We want the pressure at which the Fermi velocity of AlNi (CsCl type) comes to 7.56 ×10⁵ m/s, give or take 0.01 ×10⁵ m/s, and we are finding it with r2SCAN in VASP. For now, the set of settings we can run is limited to 0, 2.5, 5 and 10 GPa.

Starting from 5 GPa, we get 7.66 ×10⁵ m/s. Too high so far. To see which way the value moves, we ran a second point at 10 GPa and got 7.76 ×10⁵ m/s. Following a straight line through the last two runs, the target should be near 0.0 GPa. At 0 GPa, the nearest setting available, we get 7.56 ×10⁵ m/s. That result falls inside the tolerance, which completes the search.

For reference, the full set of runs follows in the order they were carried out.

```
pressure (GPa)  mean Fermi velocity (×10⁵ m/s)
5                                         7.66
10                                        7.76
0                                         7.56
```